Goal: find the pressure at which the density of Ge2Sb2Te5 (P-3m1) equals 7.3 g/cm³ to within 0.1 g/cm³. Method: PBE calculations in the unnamed plane-wave code. Only the following settings can be used in a run: 0, 0.9, 2.1, 4.5, 9, 15, 22.5 and 30 GPa.

The first setting tried is 0 GPa, which gives 6.1 g/cm³.

At this point the result is too low. It is known that pressure raises the density. Applying this, the next setting is 0.9 GPa, and the run gives 6.3 g/cm³.

A straight line through the last two runs reaches the target at about 5.40 GPa. The nearest available setting is 4.5 GPa, and it gives 6.8 g/cm³.

The linear estimate from the last two runs is about 8.10 GPa. At 9 GPa, the nearest available setting, the result is 7.2 g/cm³.

The value is close enough to the target of 7.3 g/cm³, so no further run is needed.